# Selecting a crystal by ionisation energy from films that contain chlorine

Which of 11 films that contain chlorine has an ionisation energy of 6.641 eV, within 0.070 eV? We calculate the ionisation energy for one candidate at a time with LDA in SIESTA.

From earlier calculations, the mean nearest-neighbour distance of every candidate is already known:

```
candidate	crystal structure	film	mean nearest-neighbour distance (Å)
Na2AgCl3(001)	–	8 Å, Na at the surface	2.6775
K2SCl2O5(010)	–	11 Å, S at the surface	1.7885
CaCl2(001)	–	10 Å, Ca at the surface	2.6321
KClO3(010)	–	11 Å, O at the surface	1.7406
Ca3Mg2Cl10(001)	–	10 Å, Mg at the surface	2.4910
Sr2Ca3Cl10(001)	–	10 Å, Sr at the surface	2.6929
NaCl(001)	rock salt	14.0 Å	2.7259
Ba2Ca3Cl10(001)	–	10 Å, Ba at the surface	2.7088
Na3Li2Cl5(001)	–	14 Å, Li at the surface	2.5674
AgCl(001)	–	8 Å, Ag at the surface	2.6588
K2Na3Cl5(001)	–	14 Å, K at the surface	2.7542
```

For films that contain chlorine, earlier results indicate that the mean nearest-neighbour distance and the ionisation energy mostly move in opposite directions. The search therefore picks candidates by their mean nearest-neighbour distance. First, we calculate K2Na3Cl5(001) and obtain 5.420 eV. This is too low, so the next candidate has a smaller mean nearest-neighbour distance: Ca3Mg2Cl10(001), at 2.4910 Å. It gives 7.401 eV. The last two results suggest, by a linear estimate, a mean nearest-neighbour distance of about 2.5920 Å, so the next candidate is Na3Li2Cl5(001) (2.5674 Å). Its result is 7.133 eV. Joining the last two results by a straight line gives a mean nearest-neighbour distance of roughly 2.7077 Å. We take Ba2Ca3Cl10(001) (2.7088 Å), the nearest candidate left, and obtain 5.266 eV. From a straight line through the two latest points, the target lies at a mean nearest-neighbour distance of about 2.6047 Å. Among the rest, CaCl2(001) with 2.6321 Å is closest. It returns 6.695 eV. This crystal is the one the search looks for, so the search ends here.